Calculations with PET-OMat-S in UPET were made for one candidate after another, to find among 12 crystals that contain titanium one with an elastic constant C33 of 295.77 GPa within 10.00 GPa. Before the search, the formation energy of each candidate was known from earlier calculations. The values were these.

<table>
<tr><th>candidate</th><th>structure</th><th>formation energy (eV/atom)</th></tr>
<tr><td>TiAgPt2</td><td>P4/mmm</td><td>−0.4650</td></tr>
<tr><td>Ti2VSiC4</td><td>P3m1</td><td>−0.0800</td></tr>
<tr><td>TiTa2NbCo8</td><td>P3m1</td><td>−0.2296</td></tr>
<tr><td>Ti4TaC5</td><td>R-3m</td><td>−0.8542</td></tr>
<tr><td>HfTiGe</td><td>P4/nmm</td><td>−0.3965</td></tr>
<tr><td>TiCdN2</td><td>R-3m</td><td>−0.5729</td></tr>
<tr><td>Ti3Mo2C2N3</td><td>R3m</td><td>−0.8812</td></tr>
<tr><td>TiSn3Te4S4</td><td>R3m</td><td>−0.4141</td></tr>
<tr><td>ZrTi5N6</td><td>P-3m1</td><td>−1.7607</td></tr>
<tr><td>TiAl4Ag2Mo</td><td>P4/mmm</td><td>−0.0086</td></tr>
<tr><td>Ti3Co4Rh</td><td>R-3m</td><td>−0.3861</td></tr>
<tr><td>TiCoCu2Se4</td><td>I-42m</td><td>−0.4094</td></tr>
</table>

Among crystals that contain titanium, a higher formation energy had mostly gone with a lower elastic constant C33 in earlier results, and the candidates were chosen accordingly.

1. Calculation began with TiAgPt2, whose elastic constant C33 came out at 233.43 GPa.
2. The value lay below the target. TiCdN2, with a lower formation energy of −0.5729 eV/atom, was calculated next and gave 293.49 GPa.

With this result, the crystal that had been sought was found after two runs.